## Target ionisation energy: a search over films that contain oxygen

Target: an ionisation energy of 6.42 eV, within 0.20 eV. Candidates: 15 films that contain oxygen. Each is calculated with WC in SIESTA, one at a time. The geometries used here come from a prior PBEsol relaxation. Earlier calculations give the band gap for each candidate. These values are listed below.

<table>
<tr><th>candidate</th><th>crystal structure</th><th>film</th><th>band gap (eV)</th></tr>
<tr><td>ZrO2(001)</td><td>–</td><td>8 Å, O at the surface</td><td>3.808</td></tr>
<tr><td>Y2ScAlO6(11-20)</td><td>P-6m2</td><td>5.3 Å</td><td>3.168</td></tr>
<tr><td>MgTaNbO6(100)</td><td>P-42_1m</td><td>9.5 Å</td><td>2.749</td></tr>
<tr><td>GaPO4(100)</td><td>I-4</td><td>9.9 Å</td><td>3.268</td></tr>
<tr><td>LaYO3(010)</td><td>–</td><td>8 Å, La at the surface</td><td>3.449</td></tr>
<tr><td>ZrTiO4(010)</td><td>Pc</td><td>9.9 Å</td><td>3.563</td></tr>
<tr><td>Y2O3(0001)</td><td>R-3c</td><td>5.0 Å</td><td>2.701</td></tr>
<tr><td>Mg3Zn2O5(110)</td><td>I4/mmm</td><td>8.5 Å</td><td>2.076</td></tr>
<tr><td>SrWO4(001)</td><td>I4_1/a</td><td>8.9 Å</td><td>4.370</td></tr>
<tr><td>Li4SiGeO6(010)</td><td>Cm</td><td>4.7 Å</td><td>4.133</td></tr>
<tr><td>La2O3(0001)</td><td>P-3m1</td><td>12.1 Å</td><td>4.001</td></tr>
<tr><td>LaTaN2O(110)</td><td>Fmmm</td><td>5.6 Å</td><td>2.010</td></tr>
<tr><td>LaLuY2O6(010)</td><td>–</td><td>8 Å, Lu at the surface</td><td>2.916</td></tr>
<tr><td>Ba2LaNbO6(010)</td><td>C2/m</td><td>6.1 Å</td><td>2.821</td></tr>
<tr><td>SrHf2PbO6(100)</td><td>I-42m</td><td>11.4 Å</td><td>2.947</td></tr>
</table>

Among films that contain oxygen, earlier results link a larger band gap to a higher ionisation energy in most cases. We use this to choose.

A first calculation on LaYO3(010) gives 4.12 eV.

The result falls short of the target. We move to SrWO4(001), with a larger band gap of 4.370 eV, and get 6.94 eV.

A linear estimate from the last two results gives a band gap of about 4.200 eV. The closest remaining candidate is Li4SiGeO6(010) (4.133 eV), which gives 5.85 eV.

The search stopped after three runs. According to the results and the search rule, the wanted band gap lies between 4.133 eV and 4.370 eV. No untried candidate has a band gap in this range. The closest result was 6.94 eV, for SrWO4(001).